Using PBEsol in the unnamed code, we vary the biaxial strain in the (0001) plane for ScZnAlO4 (R3m) until its volume per atom comes to 10.452 Å³, within 0.020 Å³. We can run the calculations at -3.6, -2.4, -1.2 and 0 %, and at no other settings.

At -1.2 %, the first result is 10.598 Å³.

The current result is too high. We know that stretching a crystal usually gives it more volume, so we move to -2.4 %, and the value there is 10.446 Å³.

The result lies within the tolerance, and the search is done after two runs.

Between the runs, exactly 10.452 Å³ is reached at about -2.35 %, by interpolation.